We want the biaxial strain in the (001) plane that brings the mean nearest-neighbour distance of Ti7NiSi8 (Pm) to 2.4415 Å, with a tolerance of 0.0020 Å. To find it, we run calculations with SevenNet-l3i5 in SevenNet at several settings. For this exercise, a calculation can be done at -2.4, -1.2, 0, +1.2 and +2.4 %, but not in between or beyond these values.

Our first try is at 0 %, and it comes out at 2.4620 Å.

So far the result is too high. Here it helps that stretching a crystal usually moves its atoms apart. Following that, we move to -2.4 %, which gives 2.4418 Å.

That is within the tolerance of the target, so no further runs are needed.